**Picking one of the crystals that contain tin by its formation energy**

We look for a formation energy of −0.5558 eV/atom, within 0.0400 eV/atom, among 8 crystals that contain tin. Each candidate is calculated in turn with PBE+D3(BJ) in VASP 6.6.1.

We already have the mean atomic mass for all candidates, as listed here.

| candidate | structure | mean atomic mass (u) |
|---|---|---|
| HfSnCl8 | P-1 | 58.08 |
| PtSn3Se8 | C2/m | 98.58 |
| W2Sn2Se5S3 | Pm | 91.34 |
| Ga4SnTe7 | P-3m1 | 107.57 |
| HfSnTeSe3 | P3m1 | 110.29 |
| Sn2Te3S | P2/m | 108.71 |
| Cd3Sn5O8 | Imm2 | 66.17 |
| Sn5SeS9 | Cm | 64.07 |

In previous results for crystals that contain tin, the formation energy is mostly higher when the mean atomic mass is higher. That trend guides which candidate to try.

We start with Sn2Te3S. Its formation energy comes out as −0.1871 eV/atom.

Too high, so a lower mean atomic mass is wanted next. W2Sn2Se5S3, with 91.34 u, gives −0.2903 eV/atom.

The result is too high. We move to a crystal with a lower mean atomic mass, Cd3Sn5O8 (66.17 u), which gives −1.1174 eV/atom.

Summary after three runs: the wanted crystal should have a mean atomic mass somewhere between 66.17 u and 91.34 u, going by the results and the rule behind the search. The untried candidates all lie outside this range, so the search ends here. The closest value obtained was −0.2903 eV/atom, for W2Sn2Se5S3.